Locating a crystal with a set band gap among crystals that contain magnesium

Among 14 crystals that contain magnesium, a band gap of 2.8 eV, within 0.2 eV, is sought. Each candidate is calculated in turn with LDA in FLEUR. The structures used here were relaxed with r2SCAN in advance. For all candidates the mean atomic mass is known and listed below.

<table>
<tr><th>candidate</th><th>structure</th><th>mean atomic mass (u)</th></tr>
<tr><td>LaMg3</td><td>Fm-3m</td><td>52.96</td></tr>
<tr><td>MgH2</td><td>Pnma</td><td>8.77</td></tr>
<tr><td>MgCd3O4</td><td>Pm-3m</td><td>53.19</td></tr>
<tr><td>MgGa2O4</td><td>spinel</td><td>32.54</td></tr>
<tr><td>MgZn3O4</td><td>Pmc2_1</td><td>35.56</td></tr>
<tr><td>Mg2Pd</td><td>antifluorite</td><td>51.68</td></tr>
<tr><td>Mg3Bi2</td><td>P-3m1</td><td>98.17</td></tr>
<tr><td>MgHgS2</td><td>R3m</td><td>72.25</td></tr>
<tr><td>MgZn4O5</td><td>C2/m</td><td>36.58</td></tr>
<tr><td>MgGeAsP</td><td>I2_12_12_1</td><td>50.71</td></tr>
<tr><td>MgZn3F8</td><td>Immm</td><td>31.04</td></tr>
<tr><td>Mg3SeS2</td><td>Cmcm</td><td>36.00</td></tr>
<tr><td>MgAuPd2</td><td>P4_2/mmc</td><td>108.53</td></tr>
<tr><td>MgAl2O4</td><td>spinel</td><td>20.32</td></tr>
</table>

Earlier results for crystals that contain magnesium show that a higher mean atomic mass mostly goes with a smaller band gap. This guides the choice of candidates.

Starting with MgAl2O4 gives a band gap of 5.3 eV. This is too high, so the next candidate has a higher mean atomic mass: MgCd3O4, with 53.19 u. It gives 0.0 eV. Drawing a straight line through the two most recent results points to a mean atomic mass of roughly 35.82 u. Among the candidates left, Mg3SeS2 lies closest, at 36.00 u, and its calculation returned 2.9 eV. Mg3SeS2 meets the target with 2.9 eV, after three runs.